Target: a density of 5.911 g/cm³ for AlInO3 (R3m), with a tolerance of 0.010 g/cm³. The setting to vary is the biaxial strain in the (11-20) plane, and the calculations use PBEsol in VASP. Only the settings -3, -2, -1 and 0 % are available, so the search is limited to these values.

The search opens with a run at 0 %, which gives 5.768 g/cm³. The current value is too low. From physics, stretching a crystal usually lowers its density. That points us to -1 %, and the run gives 5.827 g/cm³.

A straight line through the last two runs reaches the target at about -2.4 %. The nearest available setting is -2 %, which gives 5.883 g/cm³. We keep going in the same direction, to -3 %, since the last step did not go far enough. The result is 5.937 g/cm³. Neither -3 % nor -2 % gives a result within the tolerance, although the target of 5.911 g/cm³ lies between them and they are neighbours. The better of the two is -3 % with 5.937 g/cm³. A straight line through both results crosses the target near -2.5 %.